This search asks at which biaxial strain in the (001) plane the band gap of OsSbSe (P2_1/c) reaches 1.14 eV, within 0.01 eV. PBEsol calculations in GPAW 26.7.0 answer it. A run is possible at 0, +0.8, +1.6 and +2.4 %, and at no setting in between or beyond.

We start at 0 % and obtain 1.18 eV. A value that is too high at the outermost setting leaves only one direction open. The search therefore tries +0.8 % next and obtains 1.11 eV. No setting meets the target. The results at 0 % and +0.8 %, two neighbouring settings, bracket 1.14 eV, but neither lies within the tolerance. The closest is +0.8 %, with 1.11 eV, and a straight line between the two results reaches the target at about +0.46 %.